# Choosing the strain along the line at right angles to a shortest lattice vector under uniaxial stress at which AlCuTe2 (single layer) attains a required band gap

For AlCuTe2 (single layer), which strain along the line at right angles to a shortest lattice vector under uniaxial stress gives a band gap of 0.794 eV, within 0.030 eV? We answer this with calculations in VASP 6.6.1, using PBEsol. The choice of settings is limited to 0, +1.5, +3 and +6 %, and no further values can be calculated.

Starting at 0 %, we obtain 1.101 eV. With the first setting already at the limit of the range and its result too high, every remaining candidate lies on one side. Next in line is +1.5 %, with a result of 0.955 eV. Drawing a straight line through the last two results, we expect the target at about +3.2 %. The nearest setting we can use is +3 %. It gives 0.795 eV. This is within the tolerance of the target, and the search is complete.